Runs with PBEsol in VASP 6.6.1 are used to find the biaxial strain in the (11-20) plane at which the volume per atom of Zn3BeS4 (P3m1) equals 17.588 Å³ within 0.040 Å³. Calculations are available only at the following settings: -2, -1, 0, +1 and +2 %.

We start at 0 % and obtain 17.991 Å³. So far the result is too high. It is known that stretching a crystal usually gives it more volume. The search therefore continues with -1 % and obtains 17.779 Å³. From the last two runs, a linear estimate gives about -1.9 %. The closest available setting, -2 %, yields 17.583 Å³. The result is close enough to the target of 17.588 Å³, and the search stops here.